This search looks among 13 crystals of two elements for one whose elastic constant C33 equals 716.46 GPa, within 30.00 GPa. Candidates are calculated one after the other with r2SCAN+rVV10 in the unnamed plane-wave code. The following table gives the volume per atom of the candidates, as obtained in earlier calculations.

\begin{tabular}{lr}
\hline
candidate & volume per atom (Å³) \\
\hline
BaO2 (I4/mmm) & 16.3 \\
CdI2 (R-3m) & 35.9 \\
Sc2O3 (R-3c) & 11.6 \\
WO2 (P6\_3/mmc) & 11.3 \\
CrB2 (P6\_3/mmc) & 7.7 \\
TaB2 (P6\_3/mmc) & 9.7 \\
BP (R3m) & 16.5 \\
WS2 (P6\_3/mmc) & 18.1 \\
MoSe2 (P6\_3/mmc) & 20.7 \\
ZnCl2 (R-3m) & 21.0 \\
LaPd5 (P6/mmm) & 18.2 \\
WSe2 (P6\_3/mmc) & 20.7 \\
WTe2 (P6\_3/mmc) & 25.7 \\
\hline
\end{tabular}

The choice of candidates is guided by earlier results for crystals of two elements: there, a larger volume per atom mostly comes with a lower elastic constant C33. Starting with WS2, the calculated elastic constant C33 is 48.82 GPa. To bring the value up, the next candidate should have a smaller volume per atom. The choice is CrB2, at 7.7 Å³, which gives 723.14 GPa. This value matches 716.46 GPa within the tolerance, so this crystal is the one that was looked for.